The band gap across crystals of four elements and the search for a chosen value

The question addressed here is which of 13 crystals of four elements has a band gap of 0.61 eV, within 0.10 eV. The band gap is calculated with r2SCAN in VASP for one candidate at a time.

The mean nearest-neighbour distance of each candidate, known from earlier calculations, is listed in the following table.

| candidate | mean nearest-neighbour distance (Å) |
|---|---|
| YSc4InN6 (P2/m) | 2.27 |
| Zr3Hf3Al6C10 (P3m1) | 2.13 |
| Cu2HgGeTe4 (Aem2) | 2.59 |
| CsRbPdCl6 (F-43m) | 2.61 |
| Ga2Cd3SnO8 (Cm) | 2.03 |
| AlGaInP3 (I4mm) | 2.43 |
| KScPb2Se6 (Amm2) | 2.76 |
| Sr4AlIn3Sn4 (P3m1) | 3.04 |
| MgSc2HfO6 (Imm2) | 2.01 |
| Li2AlInTe4 (I-4) | 2.69 |
| Lu2NbAlO7 (Cm) | 1.88 |
| K3TaNb2O9 (Cm) | 2.10 |
| ZrTi3NbN5 (I4mm) | 2.12 |

The choice of candidates is guided by earlier results for crystals of four elements, in which the band gap is mostly smaller where the mean nearest-neighbour distance is larger.

1. The search begins with AlGaInP3, whose band gap comes out as 0.00 eV.
2. Since this is too low, a crystal with a smaller mean nearest-neighbour distance is taken next: Zr3Hf3Al6C10, with a mean nearest-neighbour distance of 2.13 Å, which gives 0.00 eV.
3. This falls short of the target, and the search therefore turns to a crystal with a smaller mean nearest-neighbour distance, namely Ga2Cd3SnO8 (2.03 Å). Its result is 0.61 eV.

It follows that this is the crystal being looked for, found after three runs.